**Search among crystals that contain ruthenium for a specified density of states near the Fermi level**

A crystal with a density of states near the Fermi level of 0.40 states/eV per atom, within a tolerance of 0.03 states/eV per atom, is sought among 10 crystals that contain ruthenium. Calculations are performed one crystal at a time, with PBEsol in VASP. Known values of the mean atomic mass for all candidates are given in the following table.

| candidate | structure | mean atomic mass (u) |
|---|---|---|
| AlGaIrRu | P4mm | 97 |
| HfNbRu2Mo4 | P4/mmm | 107 |
| HfRuSn2O6 | I4/m | 61 |
| NiCu3Ru | I4mm | 70 |
| Ca2TiRuO6 | Pmm2 | 33 |
| TiAlPtRu | P4mm | 93 |
| Al3RhRu2 | P4/mmm | 64 |
| PtRu2 | CdI2 type | 132 |
| GaRu3 | Fm-3m | 93 |
| RhRu | C2/m | 102 |

The choice of candidates is guided by earlier results for crystals that contain ruthenium, in which a higher mean atomic mass mostly goes with a higher density of states near the Fermi level.

1. Starting with RhRu, a value of 1.13 states/eV per atom was obtained.
2. As the last result is too high, Ca2TiRuO6, with a lower mean atomic mass (33 u), was calculated next and gave 0.33 states/eV per atom.
3. To bring the value up, the next pick had a higher mean atomic mass. It was HfRuSn2O6, whose mean atomic mass was 61 u, and the result was 0.36 states/eV per atom.
4. A straight line through the last two results put the target at a mean atomic mass of about 98 u. Of the remaining candidates, AlGaIrRu came nearest (97 u) and gave 0.40 states/eV per atom.

With this result inside the tolerance, the search among the crystals was concluded after four runs.